This section describes a search for the biaxial strain in the (001) plane that brings the volume per atom of MgO2 (Pa-3) to 9.46 Å³, within a tolerance of 0.03 Å³. All runs used PBEsol in the unnamed code. The setting can take only the values -4.5, -3, -1.5 and 0 %, and no other values were available for the calculations.

The first run, at −4.5 %, gives 8.89 Å³. At this point the value is too low. It is known that stretching a crystal usually gives it more volume. Following this, we chose −3 %, which gives 9.07 Å³. A straight line through the last two runs reaches the target at about +0.3 %. The nearest available setting is 0 %, which gives 9.45 Å³. With this, the target of 9.46 Å³ is met within the tolerance, and the search is finished after three runs.